Selecting among crystals of space group Pm by band gap

The aim is to identify one of 11 crystals of space group Pm with a band gap of 2.181 eV, accurate to 0.090 eV, and PBE calculations in VASP 6.6.1 are carried out candidate by candidate.

Previous calculations have established the formation energy for each candidate, and the table that follows gathers these results.

| candidate | formation energy (eV/atom) |
|---|---|
| Y3Al3InSbN8 | -0.921 |
| Al4Te2SeS | -0.493 |
| Ni2Pt4Si5Ge | -0.486 |
| NiAu2PtSi4 | -0.238 |
| GaInSbAs | -0.170 |
| Ba2SrTi3O9 | -3.117 |
| Sc2AlGaIn2N6 | -0.652 |
| MgZnGe2O4 | -1.527 |
| Hg2Pb2Se3S | -0.321 |
| Pt7IrSi6Ge2 | -0.624 |
| Al3Ga3CoNiPt2 | -0.609 |

Earlier results for crystals of space group Pm point to a common trend: where the formation energy is higher, the band gap is mostly smaller. This relation guided the choice of candidates.

Ni2Pt4Si5Ge is taken as the first candidate and yields 0.000 eV.

Too low a result leads next to Ba2SrTi3O9, whose formation energy of -3.117 eV/atom is lower, and the calculation gives 2.230 eV.

The crystal thus satisfies the requirement, and the search concluded after two runs.